### Finding the pressure that gives VN (P4/nmm) a target volume per atom

Runs with SevenNet-l3i5 in SevenNet 0.13.0 are used to find the pressure at which the volume per atom of VN (P4/nmm) equals 8.57 Å³ within 0.01 Å³. Calculations are available only at the following settings: 0, 2, 4 and 8 GPa.

A first calculation at 2 GPa yields 8.63 Å³.

The value so far is too high. Since pressure lowers the volume per atom, the next run moves to 8 GPa, which gives 8.47 Å³.

From the last two runs, a linear estimate gives about 4.3 GPa. The closest available setting, 4 GPa, yields 8.57 Å³.

That falls within the tolerance, which ends the search. It took three runs in total.